Question: which of 12 crystals that contain phosphorus has a density of 4.51 g/cm³, within 0.10 g/cm³? We calculate the density with vdW-DF-cx in SIESTA 5.4.2, one candidate at a time. The mean atomic mass of every candidate is already known:

| candidate | structure | mean atomic mass (u) |
|---|---|---|
| HfPN3 | Amm2 | 50 |
| CuSi2P3 | Imm2 | 35 |
| Li4PCl | R-3m | 16 |
| P2SeO2 | I4/mmm | 35 |
| LiLaPbP2 | Pmmm | 83 |
| Zn2Sn2As3P | C2 | 78 |
| AlP | zinc blende | 29 |
| Ga4SbAs2P | R3m | 73 |
| BP | Fmm2 | 21 |
| ZnSnP2 | I-42d | 62 |
| In6Sb3As2P | Cm | 103 |
| InP | wurtzite | 73 |

For crystals that contain phosphorus, earlier results point one way: a higher mean atomic mass mostly comes with a higher density. The choice of candidate follows this.

1. We start with In6Sb3As2P, which gives 5.39 g/cm³.
2. Too high. So next a crystal with a lower mean atomic mass: LiLaPbP2, whose mean atomic mass is 83 u. It gives 6.33 g/cm³.
3. That is further off, although the mean atomic mass of LiLaPbP2 pointed the other way. So the mean atomic mass is only a guide. The search continues. Since that is too high, we pick a crystal with a lower mean atomic mass, namely ZnSnP2 at 62 u. It gives 4.42 g/cm³.

This crystal meets the condition, and the search ends here.